# Target elastic constant C33: a search through crystals of space group I-4m2

Aim of this series: pick out, from 9 crystals of space group I-4m2, a crystal with an elastic constant C33 of 95.0 GPa within 20.0 GPa, calculating one candidate at a time with LDA in VASP 6.6.1.

For each candidate the formation energy had been calculated before. The table gives these values.

| candidate | formation energy (eV/atom) |
|---|---|
| Ga3As2P | −0.342 |
| Mg2CdHg2Te5 | −0.454 |
| Hf2SiSnO8 | −3.157 |
| Si5Sn | 0.096 |
| In3As2P | −0.203 |
| Al3As2P | −0.506 |
| LuTaSi2O8 | −3.380 |
| TaNbB2O8 | −3.101 |
| Zn3Te2Se | −0.463 |

For crystals of space group I-4m2, earlier results showed formation energy and elastic constant C33 moving in opposite directions: where the formation energy was higher, the elastic constant C33 was mostly lower. The candidates were chosen accordingly.

The first crystal calculated was Mg2CdHg2Te5, with a result of 51.6 GPa. Too low, so a crystal with a lower formation energy was taken next: Al3As2P (formation energy −0.506 eV/atom). It gave 117.4 GPa. The last result was above the target. Next was Zn3Te2Se, chosen for its higher formation energy of −0.463 eV/atom, and it gave 81.6 GPa. The value fell within the tolerance, so the search ended with this crystal.